Calculations with revPBE in ABINIT were performed for one candidate at a time, in order to identify among 10 crystals that contain niobium one whose band gap is 2.486 eV, within 0.100 eV. Prior to these calculations, the structures were relaxed with PBE.

The following table gives the known mean atomic mass of every candidate.

```json
[
  {"candidate": "Na2TaNbO6", "structure": "P4/mmm", "mean atomic mass (u)": 41.58},
  {"candidate": "NbCr2", "structure": "cubic Laves", "mean atomic mass (u)": 65.63},
  {"candidate": "ZrNbCN", "structure": "P4/mmm", "mean atomic mass (u)": 52.54},
  {"candidate": "NbGaCo2", "structure": "P4/mmm", "mean atomic mass (u)": 70.12},
  {"candidate": "Na2TaNbO6", "structure": "Fm-3m", "mean atomic mass (u)": 41.58},
  {"candidate": "LiNbO3", "structure": "R3c", "mean atomic mass (u)": 29.57},
  {"candidate": "Na2TaNbO6", "structure": "P4mm", "mean atomic mass (u)": 41.58},
  {"candidate": "NbInPb2O6", "structure": "Amm2", "mean atomic mass (u)": 71.81},
  {"candidate": "Li2TaNbO6", "structure": "R3", "mean atomic mass (u)": 38.37},
  {"candidate": "KNbO3", "structure": "R3m", "mean atomic mass (u)": 36.00}
]
```

The selection was guided by earlier results for crystals that contain niobium, in which a higher mean atomic mass is mostly accompanied by a smaller band gap. A value of 1.728 eV was obtained for the first candidate, Na2TaNbO6 (P4/mmm). Too low a result led to the choice of a crystal with a lower mean atomic mass, namely KNbO3 (36.00 u), which yielded 2.493 eV. The search was accordingly concluded, this crystal being the one that was looked for.